### Screening crystals that contain aluminium for a required band gap

Target: a band gap of 2.32 eV, within 0.10 eV. Candidates: 13 crystals that contain aluminium. Method: revPBE+D3 in SIESTA 5.4.2, one crystal per run. Earlier calculations give the following values of volume per atom for the candidates:

```
candidate    structure  volume per atom (Å³)
AlP        zinc blende                 20.45
Al4GeO8           C2/m                 10.08
Al5BiP4            I-4                 22.40
GaAlN2            R-3m                  8.95
AlGa3O6             Cm                 10.48
AlGaO3             R3c                  9.29
Al4Sb2AsP           Cm                 25.46
Al2InAs3          P3m1                 25.14
Al2SbAs             Cm                 26.30
AlInO3              Cm                 11.33
AlSb       zinc blende                 29.69
AlGaO3            C2/m                 10.05
Al2InBi3          P3m1                 34.81
```

Among crystals that contain aluminium, a larger volume per atom has mostly gone with a smaller band gap in earlier results, and this guides which candidate to try next.

Run 1: AlSb, giving 1.35 eV. To bring the value up toward the target, we try a smaller volume per atom. Al5BiP4, at 22.40 Å³, gives 1.27 eV. Al5BiP4 went the wrong way, contrary to the rule of thumb. Clearly the volume per atom does not decide everything here, and we carry on. To bring the value up toward the target, we try a smaller volume per atom. AlInO3, at 11.33 Å³, gives 1.87 eV. The result falls short, so we pick GaAlN2, with a smaller volume per atom of 8.95 Å³. Its result is 2.32 eV. That meets the requirement, and this crystal is the one the search was after. The search took four runs.